# Setting biaxial strain in the (001) plane to reach a given maximum zone-centre phonon frequency without LO shift in SnO2 (rutile)

The biaxial strain in the (001) plane giving SnO2 (rutile) a maximum zone-centre phonon frequency without LO shift of 728 cm⁻¹ (within 3 cm⁻¹) is sought. Each run uses MACE-MPA-0+D3(BJ) in MACE. Runs are available only at -3, -2, -1 and 0 %.

Start at -1 %. Result: 745 cm⁻¹. To see which way to go from a value that is too high, run at -3 %. It gives 784 cm⁻¹. Estimate by straight line: -0.1 %. Next run at 0 %: 726 cm⁻¹. That meets the tolerance. No further runs needed.